Which of 14 crystals of four elements has a band gap of 1.341 eV, within 0.200 eV? The band gap is calculated for one candidate at a time with r2SCAN+D3(BJ)-ATM in the unnamed plane-wave code. Structural relaxation was not part of these runs. It had been done before, with r2SCAN.

For every candidate, the mean atomic mass is known in advance:

| candidate | structure | mean atomic mass (u) |
|---|---|---|
| AlInBAs3 | Cm | 62.90 |
| La2SiGeO7 | Cm | 44.59 |
| ZrHf2NbO8 | R3m | 55.76 |
| AlGaIn2P4 | Cm | 56.28 |
| Na4SeSO8 | F222 | 23.64 |
| GaCd2AgSe4 | I-42m | 89.79 |
| LaLuNb2S8 | I-4 | 63.01 |
| TaNbV2O10 | Pm | 38.27 |
| MgHfIn2O6 | P-3m1 | 52.84 |
| ZrSi3Ge2O12 | P1 | 28.48 |
| Sc2AlInO6 | R3 | 32.77 |
| Mg2TiGeO6 | C2/m | 26.51 |
| CuCSN | P6_3mc | 30.41 |
| AlInCu2O4 | P-3m1 | 41.61 |

The choice of candidates is guided by a trend seen in earlier results for crystals of four elements: where the mean atomic mass is higher, the band gap is mostly smaller. CuCSN is calculated first, and its band gap is 2.172 eV. The value is too high, so the search turns to a higher mean atomic mass: TaNbV2O10, at 38.27 u, gives 2.046 eV. From the last two points, a straight line suggests a mean atomic mass of about 82.25 u. Among those left, GaCd2AgSe4 is closest at 89.79 u. Its result is 0.886 eV. A straight line through the last two results puts the target at a mean atomic mass of about 69.58 u. Of the remaining candidates, LaLuNb2S8 comes nearest (63.01 u), and it gives 1.225 eV. The result matches the target of 1.341 eV within the tolerance, and this crystal is the one sought. The search ends after four runs.